This section follows a search for the share of Si replaced by Al that brings the lattice parameter b of ScNbSi (Fmmm) to 8.760 Å, with a tolerance of 0.006 Å, based on PBEsol runs in GPAW. Runs are available at 0, 8.33, 12.5 and 25 % and at no other settings, which means the setting in question can only be one of these.

The initial run is made at 25 % and gives 8.833 Å.

With the first run placed at an extreme setting and its result too high, the remaining choices all lay on one side of it. The search therefore continued with 8.33 %, and the result there was 8.779 Å.

A linear estimate from the last two results places the target near 2.5 %. The closest setting available is 0 %, where the value is 8.749 Å.

Here the search stops short of success: the target 8.760 Å lies between the results for 0 % and 8.33 %, with no setting in between, and neither result is within the tolerance. The closer one is 0 %, at 8.749 Å, and linear interpolation suggests about 3.1 %.